Search among 8 films that contain aluminium for a work function of 4.6 eV, within 0.1 eV. Each candidate is calculated separately with PBE, using SIESTA.

The table gives the mean nearest-neighbour distance of the candidates, taken from earlier calculations.

<table>
<tr><th>candidate</th><th>crystal structure</th><th>film</th><th>mean nearest-neighbour distance (Å)</th></tr>
<tr><td>AlCu3Sn2(10-10)</td><td>–</td><td>11 Å, Al at the surface</td><td>2.54</td></tr>
<tr><td>TaAl(110)</td><td>P4/mmm</td><td>11.9 Å</td><td>2.81</td></tr>
<tr><td>Ti2Al3Co(010)</td><td>–</td><td>12 Å, Co at the surface</td><td>2.64</td></tr>
<tr><td>AlCoNi(11-20)</td><td>P3m1</td><td>5.2 Å</td><td>2.40</td></tr>
<tr><td>CaAlSi(11-20)</td><td>P-6m2</td><td>8.4 Å</td><td>2.70</td></tr>
<tr><td>AlCo2Ni(100)</td><td>I4/mmm</td><td>5.3 Å</td><td>2.47</td></tr>
<tr><td>V2ZnAl(110)</td><td>P4/mmm</td><td>9.1 Å</td><td>2.58</td></tr>
<tr><td>Al4P2TeS2(11-20)</td><td>–</td><td>8 Å, Te at the surface</td><td>2.44</td></tr>
</table>

Within films that contain aluminium, earlier results show that candidates with a larger mean nearest-neighbour distance mostly have a smaller work function. The next candidate is chosen accordingly. For Al4P2TeS2(11-20), the first candidate, the calculated work function is 5.2 eV. To lower the result, V2ZnAl(110) is taken next, with a larger mean nearest-neighbour distance of 2.58 Å. It gives 3.7 eV. Fitting a straight line to the last two results gives a mean nearest-neighbour distance of roughly 2.50 Å. Of those left, AlCo2Ni(100) (2.47 Å) is nearest, and its value is 4.2 eV. The search ends without a match. From the results so far and the rule that guided the search, the wanted crystal should have a mean nearest-neighbour distance between 2.44 Å and 2.47 Å, but none of the untried candidates falls in that interval. The closest result was that of AlCo2Ni(100), at 4.2 eV.